Which of the crystals that contain tin has the wanted minimum direct gap

PBE calculations in CP2K 2026.2 are used to find, among 14 crystals that contain tin, one with a minimum direct gap of 1.7 eV. A result within 0.1 eV counts as a match. Candidates are calculated one by one.

The table lists the formation energy of each candidate, taken from earlier calculations.

```
candidate            formation energy (eV/atom)
Ca2SnPbO6 (I4/m)                        −1.8186
Cs2SnPbCl6 (P4/mmm)                     −1.5488
Ba2ZrSnO6 (Fm-3m)                       −2.7064
GeSn3O8 (P2)                            −1.4123
SnPb4SeS4 (R3m)                         −0.5444
Ca2HfSnO6 (Amm2)                        −2.6639
BaSr2Sn3O9 (P4/mmm)                     −2.0360
Li2ZnSnS4 (I-4)                         −0.9034
CaLa2SnO6 (P2_1/c)                      −2.7389
Sr2TiSnO6 (P4mm)                        −2.5939
TiSnS4 (I-4m2)                          −0.6068
SrCaSn2O6 (I-42m)                       −2.0563
Ti2SnPbO6 (P4mm)                        −2.2938
Zr2GeSnO8 (I-42m)                       −2.4053
```

Within crystals that contain tin, the minimum direct gap is mostly smaller where the formation energy is higher. Earlier results show this trend. It guides which candidate comes next.

1. The first run is for Zr2GeSnO8. Its minimum direct gap is 2.1 eV.
2. This is too high. A crystal with a higher formation energy is next: SrCaSn2O6, with −2.0563 eV/atom. It gives 1.7 eV.

This crystal is the one sought. The search ends.